**Search for a target effective hole mass among crystals of space group I-42m**

Calculations with PBE in CP2K, carried out for one candidate at a time, are used to find which of 11 crystals of space group I-42m has an effective hole mass of 0.387 mₑ within 0.070 mₑ. Earlier calculations give the band gap of each candidate, as listed in the following table.

```
candidate  band gap (eV)
Al4SbAs3           1.215
KScTi2O6           1.911
CrBi2O6            2.357
Zr3TiO8            3.385
ZrZnCu2S4          1.012
GaCd2CuS4          0.436
Zn4TeSeS2          1.178
Zr2TiSnO8          1.871
ZrHf2TiS8          0.664
Li3PSe4            1.788
TlAg2AsO4          1.589
```

In earlier work on crystals of space group I-42m, crystals with a larger band gap were mostly found to have a larger effective hole mass. The search uses this tendency to select candidates.

For the first candidate, ZrHf2TiS8, the calculation gives 0.528 mₑ. This is too high, so a crystal with a smaller band gap is taken next: GaCd2CuS4, whose band gap is 0.436 eV. It gives 0.346 mₑ. This crystal thus meets the target of 0.387 mₑ within the tolerance and ends the search after two runs.